Task: among 11 crystals of space group R3 that contain oxygen, find one with a lattice parameter a of 5.37 Å ± 0.02 Å. Each candidate is calculated separately with HSE06 in the unnamed plane-wave code.

Already available for every candidate is its mean atomic mass:

```
candidate,mean atomic mass (u)
Mg2HfTiO6,37.10
LiNb2AgO6,39.66
LiTaNbAgO6,48.47
TiZn2PbO6,48.18
Mg2GeSnO6,33.59
Zn4SiGe3O12,34.97
Zn2SiSnO6,37.35
TiZn2SnO6,39.33
ZrTiZn2O6,36.58
Zn4Si3GeO12,30.52
Gd3GaO6,63.75
```

In earlier results for crystals of space group R3 that contain oxygen, mean atomic masses and lattice parameters a mostly rise together: a higher mean atomic mass, a larger lattice parameter a. The selection follows this trend. We start with Zn4Si3GeO12 and obtain 4.88 Å. The value falls short of the target, so the next candidate has a higher mean atomic mass. LiTaNbAgO6, at 48.47 u, gives 5.37 Å. That is the crystal sought. Search complete after two runs.